We have been determining, by calculation with HSE03 in the unnamed code, which thickness of a film with (001) faces gives ScN (rock salt) an ionisation energy of 4.011 eV to within 0.004 eV. We took the crystal structures as relaxed earlier with PBE. Our runs are restricted to 6.8, 11.3, 15.8 and 20.3 Å, which means any answer must come from among these points.

The search opened with a run at 6.8 Å, which gave 3.939 eV.

After the first run, made at an extreme of the range, came out too low, the direction of the search was fixed, and the following run at 15.8 Å produced 4.009 eV.

This lies within the tolerance, so the search ended here after two runs.